## Which of the crystals that contain chlorine has the wanted band gap

We look among 11 crystals that contain chlorine for one with a band gap of 1.56 eV, within 0.10 eV. The band gap is calculated with WC in PySCF, one candidate after another. Before these calculations, the structures were relaxed with a different method, r2SCAN. The mean atomic mass of each candidate is already known and is listed in the table below.

| candidate | mean atomic mass (u) |
|---|---|
| La10Sn6ICl (P-31m) | 126 |
| PbCl2 (Pnma) | 93 |
| CsSnBrCl2 (P4/mmm) | 80 |
| CsSnIBrCl (P4/mmm) | 99 |
| CsCdCl3 (cubic perovskite) | 70 |
| CsGaCl3 (cubic perovskite) | 62 |
| CsGaCl3 (Fm-3m) | 62 |
| CsSnI2Cl (P4/mmm) | 108 |
| CsSrCl3 (cubic perovskite) | 65 |
| CsSnBr2Cl (P4/mmm) | 89 |
| La5Sn3Cl (P6_3/mcm) | 121 |

For crystals that contain chlorine, earlier results indicate that the band gap is mostly smaller where the mean atomic mass is higher. The choice of candidates follows this trend.

The first candidate is CsSrCl3. Its band gap is 4.94 eV. The result lies above the target, and we therefore turn to a crystal with a higher mean atomic mass: CsSnI2Cl, whose mean atomic mass is 108 u. It gives 0.25 eV. This is too low, so the next candidate should have a lower mean atomic mass. We take CsSnBr2Cl, with a mean atomic mass of 89 u, and obtain 0.38 eV. Since the value is too low, we choose CsCdCl3, which has a lower mean atomic mass of 70 u. The calculation yields 1.60 eV. This is close enough to the target of 1.56 eV, so this is the crystal we set out to find.